### LiNiO2 (R-3m): lattice parameter a controlled by pressure

Which pressure gives LiNiO2 (R-3m) a lattice parameter a of 2.836 Å, to within 0.002 Å? r2SCAN runs in VASP settle this. Only the settings 0, 2, 4 and 8 GPa are available for runs.

The search starts at 0 GPa, which gives 2.856 Å. 2 GPa is chosen next, because the value is too high and pressure usually shortens the lattice parameters. It gives 2.846 Å. Drawing a straight line through the last two results puts the target near 4.0 GPa. The run at 4 GPa, the nearest setting, gives 2.837 Å. This matches the target of 2.836 Å within the tolerance, so the search ends after three runs.

The table lists every run, in order of execution.

```
pressure (GPa),a (Å)
0,2.856
2,2.846
4,2.837
```